Calculations with r2SCAN in VASP serve to find the biaxial strain in the (001) plane at which the density of HfCoNiSi2 (Cccm) equals 8.886 g/cm³ within 0.020 g/cm³. Runs could be performed at -1.2, 0, +1.2 and +2.4 % and at no other settings.

The first run, at -1.2 %, gives 9.031 g/cm³. Since stretching a crystal usually lowers its density and the present value is too high, 0 % is the natural next setting. It yields 8.893 g/cm³. This is close enough to the target, and two runs suffice.